The question is which of 13 crystals that contain sodium has a band gap of 10.092 eV, within 0.300 eV. Candidates were calculated one after another with G0W0@PBEsol using VASP. The structures used had been relaxed beforehand with PBEsol.

Each candidate's mean atomic mass, known beforehand, is shown below.

```
candidate            mean atomic mass (u)
NaTlGeF6 (F-43m)                    46.00
Na3CaYTe4 (P-43m)                   78.71
NaNbSe2 (P6_3/mmc)                  68.46
NaLi3Br4 (Pm-3m)                    45.43
NaNbSO2 (P4/mmm)                    35.99
Na2GeO3 (Cmc2_1)                    27.77
NaLaTi2O6 (P4/mmm)                  35.36
Na3ClO (Pm-3m)                      24.08
Na2TiMoO6 (R3)                      28.58
Na2O (antifluorite)                 20.66
NaHF2 (R-3m)                        15.50
NaPN2 (I-42d)                       20.49
NaGa2AgSe4 (I-4)                    73.27
```

In the search, use was made of the tendency, seen in earlier results for crystals that contain sodium, of a higher mean atomic mass to go mostly with a smaller band gap. A value of 11.585 eV was obtained for the first candidate, NaHF2. The target having been exceeded, Na3ClO was chosen for its higher mean atomic mass of 24.08 u. Its calculation gave 4.134 eV. By a linear estimate from the two latest results, the target corresponds to a mean atomic mass of about 17.22 u. The closest remaining candidate, NaPN2 at 20.49 u, yielded 6.493 eV. The search for a crystal with a target of 10.092 eV ended without success. It was inferred from the results and from the guiding rule that the mean atomic mass of such a crystal should lie between 15.50 u and 20.49 u. No untried candidate was available in this range, and the closest result recorded was NaHF2's, at 11.585 eV.